Search of crystals of space group R-3 that contain oxygen for a set value of volume per atom

The aim is to find which of 13 crystals of space group R-3 that contain oxygen has a volume per atom of 14.1 Å³, to within 0.2 Å³. The volume per atom is calculated with MACE-MPA-0 in MACE, one candidate at a time.

The mean atomic mass of each candidate is already known and is listed below.

| candidate | mean atomic mass (u) |
|---|---|
| MgTiB2O6 | 18.98 |
| Li2NbOsO6 | 39.30 |
| Ba2SrRuO6 | 55.93 |
| La2ZnSiO6 | 46.73 |
| Li8HfO6 | 22.00 |
| AlIn3O6 | 46.74 |
| La2HgSnO6 | 69.31 |
| SrCaC2O6 | 24.77 |
| MgAg2C2O6 | 32.73 |
| La4Zr3O12 | 53.75 |
| La2ScGaO6 | 48.85 |
| MgGeO3 | 28.99 |
| Ca2LaIrO6 | 50.73 |

In earlier results for crystals of space group R-3 that contain oxygen, a larger volume per atom was mostly found where the mean atomic mass was higher. This relation, limited to crystals of space group R-3 that contain oxygen, is used to select candidates.

The first calculation, for Ba2SrRuO6, yields 16.1 Å³. The result is above the target, which points to a crystal with a lower mean atomic mass. Li2NbOsO6, whose mean atomic mass is 39.30 u, gives 10.8 Å³. A linear estimate from the last two results places the target at a mean atomic mass of about 49.65 u. The nearest remaining candidate is La2ScGaO6, at 48.85 u, which yields 12.8 Å³. A straight line through the last two results puts the target at a mean atomic mass of about 55.06 u. Of the candidates left, La4Zr3O12 comes closest (53.75 u), and it gives 14.1 Å³. This crystal matches the target within the tolerance and is the one sought.